The volume per atom of MgC2 (rutile) as the biaxial strain in the (001) plane is varied

Using the unnamed code and r2SCAN, we look for the biaxial strain in the (001) plane at which the calculated volume per atom of MgC2 (rutile) equals 12.66 Å³, allowing a deviation of 0.01 Å³. For this task, the runs have been set up at -0.5, 0, +0.5 and +1 % and at no other settings.

As a starting point we take 0 %, and the result is 12.74 Å³.

Since the value is too high and stretching a crystal usually gives it more volume, there is no need to test settings on the other side. The next run, at -0.5 %, produces 12.66 Å³. Since the value now falls within the tolerance, no further runs are needed, and the search finishes after two runs.